Using PET-MAD-S 1.6 in UPET, I searched for the strain along [0001] under uniaxial stress at which GaInSbP (R3m) has a volume per atom of 27.163 Å³, within 0.030 Å³. My runs can be set up at -1.6, -0.8, 0, +0.8 and +1.6 % and nowhere else.

A first calculation at -0.8 % gives 27.040 Å³.

The current value is too low. From physics, stretching a crystal usually gives it more volume. The next setting is therefore 0 %, and there the value is 27.165 Å³.

With this result the search is finished, after two runs in total.

An interpolation between the runs gives about -0.013 % for exactly 27.163 Å³.